Runs with AM05 in VASP are used to find the biaxial strain in the (010) plane at which InBr (Cmcm) has a volume per atom of 31.05 Å³, to within 0.08 Å³. Calculations are available only at the following settings: -4.5, -3, -1.5 and 0 %.

A first calculation at -4.5 % gives 30.08 Å³.

Because stretching a crystal usually gives it more volume, a value that is too low points the search towards -1.5 %, where the result is 31.06 Å³.

This is within the tolerance, and the search ends after two runs.